Target: a minimum direct gap of 1.175 eV, within 0.090 eV, among 9 crystals of space group I-4. Candidates are run one by one with PBEsol in VASP.

The volume per atom of each candidate, known from earlier calculations:

| candidate | volume per atom (Å³) |
|---|---|
| BaCaTiSnO6 | 12.58 |
| ZnIn2Te4 | 32.76 |
| ZnBeGeSnP4 | 19.70 |
| Zn2SiGeAs4 | 21.90 |
| Cd5Te4Se | 32.93 |
| Si9Ge | 20.30 |
| BeTeO4 | 14.94 |
| CdAg2SiTe4 | 30.56 |
| Hf2TaAlO8 | 10.34 |

Earlier results show a pattern for crystals of space group I-4. Those with a larger volume per atom mostly have a smaller minimum direct gap, which guides the next pick.

First: Cd5Te4Se, with a minimum direct gap of 0.579 eV.

Too low, so next is CdAg2SiTe4, with its smaller volume per atom (30.56 Å³). It comes out at 0.535 eV.

Against the rule of thumb, CdAg2SiTe4 moved the result away from the target, so volume per atom alone does not decide. The search continues. To bring the value up, Zn2SiGeAs4 follows, whose volume per atom of 21.90 Å³ is smaller. Result: 0.606 eV.

To bring the value up, ZnBeGeSnP4 follows, whose volume per atom of 19.70 Å³ is smaller. Result: 1.142 eV.

The match to 1.175 eV identifies this crystal as the one sought. Four runs were made in all.